## Screening crystals of four elements for a target effective electron mass

This workflow searches 14 crystals of four elements for an effective electron mass of 0.75 mₑ, accepting results within 0.05 mₑ. Each candidate is calculated in turn with LAK in VASP 6.6.1. Structural relaxation was carried out separately, using PBE, before the properties were calculated. For reference, the table below lists the minimum direct gap of every candidate, taken from earlier calculations.

```
candidate            minimum direct gap (eV)
Y2TaNbO8 (C2)                          4.475
Sc2Ga2InN5 (R-3m)                      2.139
Mg3Zn2CdO6 (Cm)                        1.982
Sr2TiPbO6 (I4/m)                       2.093
Ba2Hf2N3Cl3 (P-4m2)                    0.667
LuAlBi2O6 (P4/mmm)                     0.607
Ba3Ti2SnO9 (P4/mmm)                    2.478
Sr2HfTiO6 (C2/m)                       3.307
Al3GaSb2As2 (Fmm2)                     1.168
HfTiPb2O6 (R3m)                        3.338
CdPbTeSe (R3m)                         1.464
Rb2Sr2I3Cl3 (Pmmm)                     4.118
Al4In4P7N (Cm)                         0.518
YPb2BiO6 (Fm-3m)                       2.476
```

The search draws on a trend seen in earlier results for crystals of four elements, where a larger minimum direct gap mostly comes with a larger effective electron mass.

First, Sr2TiPbO6 is calculated, giving 0.39 mₑ. Since the value is too low, Ba3Ti2SnO9 is tried next because of its larger minimum direct gap of 2.478 eV. Its result is 0.74 mₑ. That matches the target within the tolerance, and the search stops.